Among 12 crystals that contain oxygen, one with a density of 5.851 g/cm³, within 0.200 g/cm³, is sought. The density is calculated for one candidate at a time at the HSE06 level with VASP.

The table below lists the previously known mean atomic mass of each candidate.

```json
[
  {"candidate": "Al4CN2O", "structure": "I-42m", "mean atomic mass (u)": 20.5},
  {"candidate": "Y2Cu3BiO6", "structure": "C2/m", "mean atomic mass (u)": 56.1},
  {"candidate": "LaLuAl2O6", "structure": "P4/mmm", "mean atomic mass (u)": 46.4},
  {"candidate": "VInO4", "structure": "I4_1/a", "mean atomic mass (u)": 38.3},
  {"candidate": "ZrGeO3", "structure": "cubic perovskite", "mean atomic mass (u)": 42.4},
  {"candidate": "Bi2O3", "structure": "P-3m1", "mean atomic mass (u)": 93.2},
  {"candidate": "La2AlInO6", "structure": "R-3", "mean atomic mass (u)": 51.6},
  {"candidate": "Ga2O3", "structure": "R-3c", "mean atomic mass (u)": 37.5},
  {"candidate": "CdTiO3", "structure": "I4/mcm", "mean atomic mass (u)": 41.7},
  {"candidate": "BaSiO3", "structure": "cubic perovskite", "mean atomic mass (u)": 42.7},
  {"candidate": "MgO", "structure": "rock salt", "mean atomic mass (u)": 20.2},
  {"candidate": "CuScO2", "structure": "R-3m", "mean atomic mass (u)": 35.1}
]
```

For crystals that contain oxygen, it is known from earlier results that the density is mostly higher where the mean atomic mass is higher. This relation is applied when candidates are chosen. Bi2O3 is calculated first and gives 10.176 g/cm³. The value exceeds the target, so a candidate with a lower mean atomic mass is chosen. For La2AlInO6 (51.6 u), 6.912 g/cm³ is obtained. A linear estimate from the last two results puts the target near a mean atomic mass of 38.1 u. The nearest remaining candidate, VInO4, with 38.3 u, yields 5.799 g/cm³. The target of 5.851 g/cm³ is thus met by this crystal, and no further candidates were examined.